**The shear strain between [001] and [100] that gives Nb3SnPb2O9 (P4/mmm) a chosen mean nearest-neighbour distance**

The search varies the shear strain between [001] and [100] until the mean nearest-neighbour distance of Nb3SnPb2O9 (P4/mmm) matches 2.180 Å within 0.001 Å, using PET-MAD-S 1.6 in UPET. Runs are possible at 0, +1.5, +3 and +4.5 % only.

At 0 %, the first calculation gives 2.188 Å. The first result, from a setting at the end of the range, lies above the target. The remaining settings all lie on one side, and the search picks +1.5 % from them. This run returns 2.185 Å. By a linear estimate from the last two runs, the target lies at about +4.0 %. At the nearest setting, +4.5 %, the result is 2.175 Å. A straight line through the last two runs reaches the target at about +3.0 %. The nearest available setting is +3 %, and it gives 2.180 Å. This lies within the tolerance, so the search stops here.